Suppose we need a crystal with an effective hole mass of 1.187 mₑ, within 0.200 mₑ, from a set of 16 single layers. Calculations with PBE in VASP 6.6.1 are done for one candidate after another.

We begin from the minimum direct gap of each candidate, known from earlier calculations and shown in the table below.

| candidate | minimum direct gap (eV) |
|---|---|
| PbCl2 | 3.674 |
| Mg2GeSe6S | 1.483 |
| Mg2SiSe6S | 1.387 |
| HfPtSe3S | 0.813 |
| Hf3Se2S4 | 1.096 |
| Cd2PI | 0.597 |
| YInSe2Cl2 | 2.436 |
| In2NCl | 0.906 |
| WMoTe2Se2 | 1.242 |
| BiPTe2Se | 0.741 |
| ZrHf2TiS8 | 0.697 |
| ReMoS4 | 0.628 |
| WMoTe2S2 | 1.437 |
| SnSe2 | 1.098 |
| SnPb5O6 | 2.193 |
| Ga4Te3Se3 | 0.647 |

Earlier results help here. Among single layers, those whose minimum direct gap is larger mostly have an effective hole mass that is larger, and this guides the choice.

1. A first calculation for SnPb5O6 yields an effective hole mass of 6.551 mₑ.
2. Since the result is too high, we move to ReMoS4, whose minimum direct gap of 0.628 eV is smaller. Its result is 1.089 mₑ.

This is the crystal we wanted, and the search ended after two runs.